The task is to find which of 10 films with (100) faces has an ionisation energy of 4.802 eV, within 0.090 eV. For this, the ionisation energy of one candidate after another is calculated with r2SCAN+D3(BJ), using GPAW 26.7.0. The crystal structures used here had been relaxed beforehand with a different method, PBE. The table below gives the band gap for each candidate, as obtained in earlier calculations.

| candidate | crystal structure | film | band gap (eV) |
|---|---|---|---|
| CuBiSCl2(100) | Cmcm | 8.0 Å | 1.1 |
| Ga2O3(100) | C2/m | 12.1 Å | 2.6 |
| Al2GaP2N(100) | I-4m2 | 7.3 Å | 1.3 |
| Al2GaP3(100) | I-4m2 | 7.8 Å | 1.7 |
| SiGeN2O(100) | P2_1 | 9.7 Å | 3.3 |
| Al3Ga2As3P2(100) | Imm2 | 8.0 Å | 1.5 |
| NaLiC2(100) | Imm2 | 8.1 Å | 4.0 |
| Al3AsP2(100) | Pmn2_1 | 7.9 Å | 1.7 |
| Ga3Sb2P(100) | I-4m2 | 6.3 Å | 0.2 |
| LiBeAs(100) | P4/nmm | 9.4 Å | 1.4 |

The choice of candidates can be guided by earlier results for films with (100) faces. In those, the ionisation energy was mostly higher when the band gap was larger. A value of 7.418 eV is obtained for Ga2O3(100), the first candidate. The result lies above the target. For this reason Ga3Sb2P(100) is taken next, as its band gap is smaller (0.2 eV). A value of 4.819 eV is obtained. The crystal that was sought has thus been found.